Task: find the biaxial strain in the (0001) plane at which Si3Ge5 (P3m1) has a band gap of 0.679 eV, within 0.010 eV. The runs use HSE06@PBE in GPAW. Before these calculations, the structures were relaxed with PBE. Runs are possible only at 0, +0.5, +1 and +1.5 %.

The first run is at 0 %. It gives 0.948 eV. The first value was too high, and it came from an end setting. Only one direction is open. The next run uses +1 % and gives 0.772 eV. A straight line through the last two runs reaches the target at about +1.53 %. The nearest available setting is +1.5 %. It gives 0.676 eV. This is within the tolerance. The search ends.